Can one of 12 crystals of space group Imm2 reach an effective electron mass of 0.590 mₑ? A match within 0.060 mₑ counts. We test candidates one after another with r2SCAN, run in VASP. The band gap of every candidate is already known from earlier calculations. Here they are.

| candidate | band gap (eV) |
|---|---|
| LaSc3S6 | 1.376 |
| LaSc3O6 | 4.144 |
| LaScAl2O6 | 4.162 |
| LaSc3Se6 | 0.999 |
| Al4AgAu3O8 | 0.986 |
| Ga3SbAsP | 0.657 |
| YScBN3 | 1.096 |
| ZrHfPb2O6 | 3.127 |
| Zn5Te2Se2S | 1.551 |
| SrCaSn2O6 | 2.780 |
| Cu2SiSeS2 | 0.511 |
| HfSiO4 | 5.395 |

For crystals of space group Imm2, earlier results point one way. When the band gap is larger, the effective electron mass is mostly larger too. That helps decide which candidate to try.

1. The search begins with LaSc3Se6. The calculation gives 0.667 mₑ.
2. That is too high. So the next crystal should have a smaller band gap. We pick Ga3SbAsP, with 0.657 eV. It gives 0.063 mₑ.
3. Fitting a straight line to the last two results gives a band gap of about 0.955 eV. So Al4AgAu3O8 is next, at 0.986 eV. Its result is 0.601 mₑ.

That matches the target of 0.590 mₑ. The search ends here, after three runs.